The aim is to find the biaxial strain in the (001) plane at which the density of TiNbN2 (P4/mmm) reaches 6.87 g/cm³, to within 0.02 g/cm³. The density is calculated with PBE in VASP. Calculations are available only at the following settings: -1.5, -0.75, 0, +0.75 and +1.5 %.

The first run, at +1.5 %, gives 6.68 g/cm³. It is known that stretching a crystal usually lowers its density. With the current value too low, the next run therefore uses 0 % and returns 6.84 g/cm³. Continuing in the same direction, the next run is made at -1.5 %, and gives 7.00 g/cm³. The target lies between the results at -1.5 % and 0 %, so the next run is at -0.75 %, between the two. It gives 6.92 g/cm³. No setting meets the tolerance. The neighbouring settings -0.75 % and 0 % give results on either side of the target of 6.87 g/cm³, but neither is close enough. The nearer is 0 %, at 6.84 g/cm³, and linear interpolation between the two places the target at about -0.28 %.